## Which share of Cd replaced by Sr gives CdO (rock salt) the right mean nearest-neighbour distance

So, for CdO (rock salt): which share of Cd replaced by Sr brings its mean nearest-neighbour distance to 2.521 Å, to within 0.010 Å? We'll work it out with PBEsol, using VASP. The runs are limited to 0, 25, 50, 75 and 100 %, with nothing in between.

We start at 100 % and get 2.567 Å. Here the first run already used the outermost setting and landed too high. With only one side left to try, we take 50 %, and the result is 2.451 Å. A linear estimate based on the last two runs says about 80 %. The nearest setting we have is 75 %, giving 2.517 Å. This result meets the target within the tolerance, and with three runs made, we're finished.

Here is the whole sequence of runs, first to last.

| share replaced (%) | mean nearest-neighbour distance (Å) |
|---|---|
| 100 | 2.567 |
| 50 | 2.451 |
| 75 | 2.517 |